### Lattice parameter c of Ti3Al2Mo3C4 (P-3m1) as a function of pressure

At which pressure does the lattice parameter c of Ti3Al2Mo3C4 (P-3m1) reach 18.15 Å, within 0.02 Å? Calculations with r2SCAN in VASP answer this. Runs are possible only at 0, 4, 8 and 12 GPa.

Start at 4 GPa. The result is 18.38 Å.

The result is too high. Recall that pressure usually shortens the lattice parameters. We therefore try 8 GPa and get 18.27 Å.

A straight line through the last two runs reaches the target at about 12.4 GPa. The nearest available setting is 12 GPa. It gives 18.16 Å.

This is within the tolerance. The search ends.

The runs are collected in the following table, in the order they were made.

```json
[
  {"pressure (GPa)": 4, "c (Å)": 18.38},
  {"pressure (GPa)": 8, "c (Å)": 18.27},
  {"pressure (GPa)": 12, "c (Å)": 18.16}
]
```